Among 15 crystals of space group C2/m that contain tin, one with a density of 10.622 g/cm³ (tolerance 0.200 g/cm³) is sought. Candidates are calculated one by one using r2SCAN in VASP 6.6.1.

For guidance, the mean atomic mass of each candidate is known and tabulated here.

| candidate | mean atomic mass (u) |
|---|---|
| SnPb3S4 | 109 |
| CuAu3Sn4 | 141 |
| Na6HgSn2 | 64 |
| ZnSnO2 | 54 |
| SiGeSn2O8 | 39 |
| Cd3Ag2Sn | 112 |
| InAgSn2 | 115 |
| Y4Hf2TiSnO14 | 50 |
| Mg3SnPb2Se6 | 90 |
| Ag2Pd3Sn | 109 |
| Ag3Au5Sn8 | 141 |
| HfSiSn2O8 | 48 |
| WSnTeSe3 | 111 |
| SnPb5Te6 | 160 |
| Ni3Sn2Bi2 | 119 |

Earlier results for crystals of space group C2/m that contain tin show that those with a higher mean atomic mass mostly have a higher density. This guides the choice of candidates.

Y4Hf2TiSnO14 is calculated first and gives 6.610 g/cm³. Too low. Moving to a higher mean atomic mass, Ni3Sn2Bi2 (119 u) is calculated and yields 10.233 g/cm³. The value falls short of the target. Next is CuAu3Sn4, which has a higher mean atomic mass (141 u). Result: 10.705 g/cm³. This crystal meets the target, and no further candidates need to be checked.